The question is which strain along [001] under uniaxial stress brings the density of As (Cmce) to 5.77 g/cm³, within 0.01 g/cm³. Calculations with PBE+D3(BJ) in GPAW answer it. Runs are possible only at -1.5, 0, +1.5 and +3 %.

The search starts at -1.5 %. The result is 5.79 g/cm³. The value so far is too high. It is known that stretching a crystal usually lowers its density. This points to +1.5 %. The run there gave 5.68 g/cm³. The target lies between the results at -1.5 % and +1.5 %. The next run is at 0 %, between the two. It gives 5.73 g/cm³. The results for -1.5 % and 0 % straddle 5.77 g/cm³. These settings are neighbours. Neither result is close enough. -1.5 % gives the nearest value, 5.79 g/cm³. A straight line between the two results meets the target near -1.0 %.

The runs are collected below. They are listed in the order they were carried out.

| strain (%) | density (g/cm³) |
|---|---|
| -1.5 | 5.79 |
| 1.5 | 5.68 |
| 0 | 5.73 |